**Matching a wanted minimum direct gap across crystals of four elements**

Sought among 16 crystals of four elements: a minimum direct gap of 1.143 eV, within 0.100 eV. Candidates are calculated one at a time with LDA in CP2K. Geometries come from a relaxation with PBE.

Already known mean atomic mass per candidate:

\begin{tabular}{lrr}
\hline
candidate & structure & mean atomic mass (u) \\
\hline
MgZn4Se4S & R3m & 63.38 \\
Al3Ga2As2P3 & Imm2 & 46.32 \\
YScAl2O6 & P-3m1 & 28.38 \\
KLaZr2O6 & Pmm2 & 45.64 \\
LaFe2BiO6 & R3 & 55.56 \\
Cd4B3SbO10 & Cm & 42.43 \\
Na4ZrCO6 & C2 & 24.27 \\
Sc2GeTe3Se & Imm2 & 89.19 \\
AlFe2BiO6 & R3 & 44.36 \\
YSc6InN8 & C2/m & 36.59 \\
YSc2Al2N5 & R3m & 30.28 \\
NaCaAsO4 & Pnma & 28.86 \\
Ga3InB4O12 & R32 & 27.96 \\
KScTi2O6 & Amm2 & 27.58 \\
Zn2GaInO5 & P6\_3/mmc & 43.92 \\
Zr2As3PS12 & Pm & 45.72 \\
\hline
\end{tabular}

Among crystals of four elements, those with a higher mean atomic mass have mostly had a smaller minimum direct gap in earlier results, which guides the search.

Candidate 1 is YSc6InN8, with a minimum direct gap of 0.326 eV. Below the target, so a lower mean atomic mass is tried next. Na4ZrCO6, at 24.27 u, gives 3.324 eV. Linear estimate for mean atomic mass: about 33.23 u. Next YSc2Al2N5, the nearest remaining at 30.28 u: 1.211 eV. Close enough to 1.143 eV, so this is the crystal sought.